To find out at which biaxial strain in the (10-10) plane the volume per atom of SrRu2O6 (P-31m) equals 14.00 Å³ within 0.03 Å³, a series of GAM runs was made in VASP 6.6.1. Runs exist for -1.6, -0.8, 0, +0.8 and +1.6 % and for no other settings.

The search begins at -1.6 %, with a result of 13.89 Å³. The value so far is too low. Since stretching a crystal usually gives it more volume, the next setting to try is 0 %, which gives 14.15 Å³. The last two points, joined by a straight line, hit the target at about -0.92 %. At -0.8 %, the nearest setting on offer, the result is 14.02 Å³. It is within the tolerance, so the search is done after three runs.